# Matching a required mean nearest-neighbour distance within a set of crystals of three elements

Calculations with LDA in Quantum ESPRESSO were run one candidate at a time to find which of 11 crystals of three elements gives a mean nearest-neighbour distance of 2.527 Å within 0.030 Å. The mean atomic mass was known for each candidate in advance:

```
candidate	mean atomic mass (u)
CaSnO2 (P4mm)	47.7
NbW2Mo3 (C2/m)	124.7
CaSiO3 (cubic perovskite)	23.2
ReW2O9 (P-3m1)	58.2
MgGeN2 (R3m)	31.2
TiClF (P6_3/mmc)	34.1
Al2Fe4Co (R-3m)	48.0
AlInO3 (C2/m)	38.0
HgPtPb (Imma)	201.0
ZrSnO4 (Cmmm)	45.7
LaPd2P2 (I4/mmm)	82.7
```

Earlier results for crystals of three elements showed that those with a higher mean atomic mass mostly had a larger mean nearest-neighbour distance. This trend was used to choose the next candidate.

The initial candidate, CaSiO3, yielded a mean nearest-neighbour distance of 1.916 Å. With the result too low, the search moved to a higher mean atomic mass: NbW2Mo3 (124.7 u), which gave 2.702 Å. By linear estimate, the target corresponded to a mean atomic mass of about 102.1 u. LaPd2P2 was the closest remaining match at 82.7 u and gave 2.508 Å. The result met the target of 2.527 Å within the tolerance, so this was the crystal being sought.